This entry determines the strain along [100] under uniaxial stress at which Ni2PdPt (C2/m) attains a uniaxial stress of 3.9 GPa, within a tolerance of 0.5 GPa. The calculations use PBEsol and were run in VASP. The available settings are restricted to -2, -1, +1 and +2 %, and no intermediate values can be computed.

The first run, at +1 %, gives 2.9 GPa.
The value obtained so far is too low. Since more stretching needs more tensile stress, the next run is made at +2 %, which gives 5.6 GPa.
No available setting meets the tolerance. The results for +1 % and +2 %, which are neighbours, enclose the target of 3.9 GPa, and linear interpolation between them places it at about +1.4 %. The nearest result is that of +1 %, namely 2.9 GPa.